Among 13 films with (10-10) faces, we seek a crystal whose surface energy equals 1.443 J/m² to within 0.100 J/m². Candidates are calculated one after the other with PBE, using Quantum ESPRESSO 7.5.

Earlier calculations provide the mean nearest-neighbour distance for all candidates. These values are collected below.

```
candidate          crystal structure    film  mean nearest-neighbour distance (Å)
NiTe2(10-10)               CdI2 type  16.6 Å                                 2.57
In3Ag2(10-10)                  P-3m1   8.3 Å                                 2.86
Na2LiF3(10-10)                 P-3m1   8.2 Å                                 2.04
ZrTi2N3(10-10)                 P-3m1   5.4 Å                                 1.96
Al2InN3(10-10)                 P-3m1   7.9 Å                                 1.94
Au(10-10)                        hcp  15.1 Å                                 2.85
Al3Cu2(10-10)                  P-3m1  14.4 Å                                 2.47
CoRh(10-10)                     R-3m   3.8 Å                                 2.47
CsTlI2(10-10)                  P-3m1  13.5 Å                                 3.55
CsInI2(10-10)                  P-3m1  17.9 Å                                 3.50
HfN(10-10)                 NiAs type  13.6 Å                                 2.24
CdTe(10-10)                 wurtzite  12.1 Å                                 2.82
Al3GaIn2N6(10-10)               P31m   9.9 Å                                 1.92
```

Earlier results for films with (10-10) faces show that those with a larger mean nearest-neighbour distance mostly have a lower surface energy. This guides the choice of the next candidate.

The first candidate is Na2LiF3(10-10), whose surface energy comes out as 0.639 J/m². Being below the target, the result points to a crystal with a smaller mean nearest-neighbour distance. For Al3GaIn2N6(10-10), with 1.92 Å, the calculation gives 1.490 J/m². The crystal sought has thereby been found, after two runs in total.